Question: which of 11 crystals of space group P6/mmm that contain phosphorus reaches a volume per atom of 24.6 Å³, within 0.5 Å³? Candidates are taken one by one and calculated with PBE in VASP 6.6.1.

Each candidate's mean atomic mass is known beforehand:

| candidate | mean atomic mass (u) |
|---|---|
| Na2PS | 27 |
| Al3BP4 | 27 |
| Ge2P | 59 |
| Si4PI | 45 |
| LaPSe4 | 81 |
| BP2 | 24 |
| Al4P | 28 |
| TlPS4 | 61 |
| BiSbP2 | 98 |
| Al4B3P | 21 |
| ZrNbP2 | 62 |

The choice is guided by a trend seen earlier for crystals of space group P6/mmm that contain phosphorus. Those with a higher mean atomic mass mostly show a larger volume per atom.

First calculated: Ge2P, giving 18.0 Å³.

Too low, so a higher mean atomic mass is wanted next. LaPSe4, with 81 u, gives 24.5 Å³.

The result is within the tolerance. This is the crystal we were searching for.